This entry searches 9 crystals of space group Cmm2 for an effective hole mass of 0.271 mₑ within 0.060 mₑ, calculating one candidate at a time by PBEsol in SIESTA 5.4.2. From earlier calculations, the candidates have the minimum direct gaps shown here.

```
candidate    minimum direct gap (eV)
TaAu3Te2Se2                      1.3
In5B3N8                          0.5
NbCu3Te2S2                       1.4
TiGe2SnO8                        1.8
MgCd3Se2S2                       1.3
HfGe2SnO8                        1.6
ZnCd3Se2S2                       0.9
Ta2MoO8                          1.4
Li3TaTe2Se2                      2.3
```

Earlier results for crystals of space group Cmm2 show that those with a larger minimum direct gap mostly have a larger effective hole mass, and I use this to guide the choice.

I start with TiGe2SnO8 and obtain 1.510 mₑ.

To bring the value down I take ZnCd3Se2S2, whose minimum direct gap of 0.9 eV is smaller. It yields 0.248 mₑ.

So this is the crystal the search was meant to find.